The goal was to find, among 12 crystals that contain selenium, a crystal with a mean nearest-neighbour distance of 2.99 Å, give or take 0.02 Å. Candidates were calculated one by one with TPSS in VASP 6.6.1.

Before the search, the mean atomic mass was on hand for all candidates:

```
candidate      structure  mean atomic mass (u)
Pb2SeS              R-3m                 131.4
Pb3SeS2           I4/mmm                 127.4
Cd2SeS              P3m1                  84.0
ZnSe            wurtzite                  72.2
Sn3SeS2           I4/mmm                  83.2
Hg2SeS              R-3m                 128.1
CdSe         zinc blende                  95.7
Cu3PSe4            P-43m                  67.2
SnPbTeSe             R3m                 133.1
Ge3SeS2           I4/mmm                  60.2
SnPb3Se4           Pm-3m                 132.0
Sb2As2Te5Se           Pm                 111.0
```

For crystals that contain selenium, earlier results suggested that a higher mean atomic mass usually meant a larger mean nearest-neighbour distance, so the search followed that lead.

First came ZnSe, and its mean nearest-neighbour distance turned out to be 2.47 Å.

The value was too low, pointing to a higher mean atomic mass. The next candidate, SnPbTeSe with 133.1 u, gave 3.09 Å.

Fitting a straight line to the two latest results gave a mean atomic mass of about 123.3 u. The nearest remaining candidate, Pb3SeS2 with 127.4 u, yielded 2.98 Å.

The match was close enough to 2.99 Å, and the search among the crystals ended with this one.